Searching single layers that contain tellurium for a given maximum atomic spin moment

We want to find, among 10 single layers that contain tellurium, one with a maximum atomic spin moment of 2.8 μB (within 0.1 μB). Each candidate is calculated in turn using PBE in GPAW 26.7.0. Before these calculations, the structures had been relaxed with a different method, PBEsol. From earlier calculations, the density of states near the Fermi level of each candidate is already known:

| candidate | DOS within 0.2 eV of the Fermi level (states/eV per atom) |
|---|---|
| CrWSn2Te6 | 0.752 |
| CoBi2Te4 | 0.384 |
| MnFeTe2 | 0.609 |
| VFeTe2S2 | 0.421 |
| MoGeTe3 | 0.520 |
| VTeSe | 0.301 |
| CrWGe2Te6 | 0.465 |
| FeRuTeC | 0.805 |
| HfVTe2Se2 | 0.478 |
| NbVTe4 | 0.510 |

Among single layers that contain tellurium, the earlier results show a trend: a higher density of states near the Fermi level mostly comes with a larger maximum atomic spin moment. This tells us where to look.

1. I started with MoGeTe3, whose maximum atomic spin moment comes out as 2.0 μB.
2. That falls short, so the next candidate is MnFeTe2, with a higher density of states near the Fermi level of 0.609 states/eV per atom. Its result is 2.0 μB.
3. The value is below the target. A crystal with a higher density of states near the Fermi level is needed, so I took CrWSn2Te6 (density of states near the Fermi level of 0.752 states/eV per atom), and it gives 2.7 μB.

That is within tolerance, so this crystal is the answer to the search.